At which strain along [100] under uniaxial stress does the volume per atom of Pt2SiGe (Pmc2_1) reach 15.798 Å³, within 0.005 Å³? Calculations with PET-MAD-S 1.6 in UPET answer this. Only the settings -1.6, -0.8, 0, +0.8 and +1.6 % are available for runs.

At -0.8 %, the first run yields 15.769 Å³. It is known that stretching a crystal usually gives it more volume. As the value obtained so far is too low, the search moves to 0 %, and the result there is 15.798 Å³. This meets the target of 15.798 Å³ within the tolerance, and no further runs are needed.